At which isotropic strain does the energy above the undeformed crystal of Si (diamond) come to 5 meV/atom, within a tolerance of 2 meV/atom? This is established through calculations with r2SCAN using the unnamed code. Results can be obtained at -3, -2.5, -2, -1.5, -1 and -0.5 %, and at no other settings.

An initial calculation at -3 % yields 54 meV/atom. The result so far is too high. The relation that the energy rises as the crystal is deformed further determines the side on which the search continues, and the calculation at -2 % yields 23 meV/atom.

The direction of the last step was correct, but its size was insufficient, so a run at -1 %, beyond the previous setting, follows. It gives 6 meV/atom. This value lies within the tolerance, and the search concludes.